Calculations with PBEsol in the unnamed code are used to determine the biaxial strain in the (0001) plane at which the mean nearest-neighbour distance of K5CuSb2 (R-3m) equals 3.182 Å, within 0.005 Å. Calculations can be carried out at the following settings only: -2.4, -1.2, 0, +1.2 and +2.4 %.

At 0 %, the calculation yields 3.135 Å. The next setting is fixed by the observation that stretching a crystal usually moves its atoms apart. As the present value is too low, the run is made at +1.2 %. It gives 3.159 Å.

A straight-line estimate from the last two runs gives approximately +2.4 %. The nearest possible setting, +2.4 %, is taken, and a value of 3.181 Å results. The value of 3.181 Å at +2.4 % is close enough to 3.182 Å, so no further runs are required.